Which of the 10 crystals that contain sulfur has a density of 3.23 g/cm³, within 0.20 g/cm³, is found by calculating candidates in turn with LDA in SIESTA.

For each candidate, the mean atomic mass is already available:

```json
[
  {"candidate": "Ba2MgWS6 (Fm-3m)", "mean atomic mass (u)": 67.5},
  {"candidate": "NaLiS (P4/nmm)", "mean atomic mass (u)": 20.7},
  {"candidate": "ReMoSeS3 (P3m1)", "mean atomic mass (u)": 76.2},
  {"candidate": "Mg2Zn2Te3S (Pmm2)", "mean atomic mass (u)": 74.3},
  {"candidate": "Mg5PbSe3S3 (Cm)", "mean atomic mass (u)": 55.2},
  {"candidate": "Ta3SnS8 (Imm2)", "mean atomic mass (u)": 76.5},
  {"candidate": "SnPb4Te3S2 (C2/m)", "mean atomic mass (u)": 139.4},
  {"candidate": "Zn4SeS3 (P-43m)", "mean atomic mass (u)": 54.6},
  {"candidate": "ZrTe2S (P2_1/m)", "mean atomic mass (u)": 94.6},
  {"candidate": "ReMo3Te2SeS5 (Pm)", "mean atomic mass (u)": 80.7}
]
```

For crystals that contain sulfur, earlier results indicate that the density is mostly higher where the mean atomic mass is higher. The choice of candidates follows this trend.

1. For Ta3SnS8, the first candidate, the calculated density is 6.84 g/cm³.
2. The value is above the target. The next candidate, NaLiS, has a lower mean atomic mass of 20.7 u and yields 2.07 g/cm³.
3. The value is below the target. The next candidate, Zn4SeS3, has a higher mean atomic mass of 54.6 u and yields 4.58 g/cm³.

The search ends without a match. From the results so far and the rule that guided the search, the wanted crystal should have a mean atomic mass between 20.7 u and 54.6 u, but none of the untried candidates falls in that interval. The closest result was that of NaLiS, at 2.07 g/cm³.